A wanted longitudinal speed of sound and where to find it among crystals of space group R3m

Our task is to find, among 11 crystals of space group R3m, a crystal with a longitudinal speed of sound of 3.1 km/s, within 0.2 km/s. Each candidate is calculated in turn with PET-MAD-S 1.6, using UPET 0.3.1. Each candidate's mean nearest-neighbour distance is already available from earlier calculations, and the table below sets these values out.

```
candidate    mean nearest-neighbour distance (Å)
Al2Ga2Sb3As                               2.5836
Zn2Cd2HgS5                                2.4308
Ga2AsP                                    2.3854
Mg3Cd5SeS7                                2.5011
Al3B2As2P3                                2.1830
Si9C                                      2.2127
HfVSiN                                    2.2306
Y4GaN5                                    2.1716
Al5Sb3As2                                 2.5502
Sr2ZnPt                                   2.8889
ZnCd3Te3Se                                2.6909
```

Our choice is guided by earlier results for crystals of space group R3m, in which a larger mean nearest-neighbour distance mostly went along with a lower longitudinal speed of sound.

The first candidate is Al5Sb3As2, and the calculation gives a longitudinal speed of sound of 4.9 km/s. This is too high, so a crystal with a larger mean nearest-neighbour distance is chosen next: Sr2ZnPt, with a mean nearest-neighbour distance of 2.8889 Å. It gives 3.2 km/s. This crystal thus meets the target of 3.1 km/s within the tolerance, and the search is complete after two runs.